Which of 12 crystals of space group I4/mmm has a formation energy of -0.5877 eV/atom, to within 0.1000 eV/atom? Calculations with PBE in CP2K, one candidate at a time, answer this. The mean nearest-neighbour distance of each candidate is already known from earlier calculations and is listed below.

| candidate | mean nearest-neighbour distance (Å) |
|---|---|
| Sc2AlInN4 | 2.157 |
| Ba2HfTe4 | 3.004 |
| AgRu3 | 2.712 |
| SrLi2Ta2O7 | 2.041 |
| Li3Al | 2.859 |
| Nb2S5 | 2.333 |
| CoSi2 | 2.346 |
| GeBi4 | 3.239 |
| ScMn4Al8 | 2.552 |
| Hf4TiN5 | 2.207 |
| AlFe2Mo | 2.558 |
| Li2Nb2PbO7 | 2.060 |

For crystals of space group I4/mmm, previous results suggest that the formation energy is usually higher when the mean nearest-neighbour distance is larger. This steers the search.

1. A first calculation, for CoSi2, yields a formation energy of -0.0495 eV/atom.
2. The result is too high. Choosing a smaller mean nearest-neighbour distance, we take Hf4TiN5, whose mean nearest-neighbour distance is 2.207 Å, and get -1.8491 eV/atom.
3. The linear estimate from the last two results is a mean nearest-neighbour distance of about 2.304 Å. The closest remaining candidate is Nb2S5, at 2.333 Å, which gives -0.5545 eV/atom.

That matches the target of -0.5877 eV/atom, and the search stops after three runs.